## Setting the maximum zone-centre phonon frequency without LO shift of ZnPt2Sn (F-43m) by pressure

At which pressure does the maximum zone-centre phonon frequency without LO shift of ZnPt2Sn (F-43m) come to 171 cm⁻¹, within 2 cm⁻¹? Calculations with PET-OMAD-S in UPET answer this. The accessible settings are limited to 0, 4, 8, 12 and 16 GPa.

A first calculation at 0 GPa returns 163 cm⁻¹. Result of the first run, made at an extreme setting: too low. This leaves settings on one side only. 8 GPa is run next and gives 181 cm⁻¹. Drawing a straight line through the last two points puts the target near 3.6 GPa. The run at 4 GPa, the closest available setting, gives 172 cm⁻¹. The target of 171 cm⁻¹ is met within tolerance, and the search stops here.